### Target density of V2C (CdI2 type) and the share of V replaced by Mo that yields it

We search for the share of V replaced by Mo at which the density of V2C (CdI2 type) reaches 5.7 g/cm³ within 0.2 g/cm³, using PET-OMat-S calculations in UPET. The available settings are limited to 0, 25, 50, 87.5 and 100 %.

Our starting point is 87.5 %, with a result of 8.6 g/cm³. Since one run alone does not reveal the direction and the value is too high, we try 50 % next and obtain 7.5 g/cm³.

We extend the step to 25 %, since the last change is in the right direction but insufficient. The result is 6.6 g/cm³. A linear estimate from the last two runs places the target near 0 %. We run the closest available setting, 0 %, and obtain 5.8 g/cm³. This value is within the tolerance, which ends the search.